**Solving for pressure: the volume per atom of Al2Ga3Sb2As3 (I-4m2)**

We look for the pressure that brings the volume per atom of Al2Ga3Sb2As3 (I-4m2) to 24.902 Å³ within 0.100 Å³, using PBE in VASP. Only 0, 1.5, 3 and 6 GPa are available as settings for the runs.

At 6 GPa, the first calculation yields 23.957 Å³. We know that pressure lowers the volume per atom. With the current value too low, this points to 1.5 GPa, which yields 25.513 Å³. The linear estimate from the last two runs points to about 3.3 GPa. We run at 3 GPa, the closest available setting, and obtain 24.935 Å³. That is close enough to the target 24.902 Å³, and the search ends. It takes three runs in total.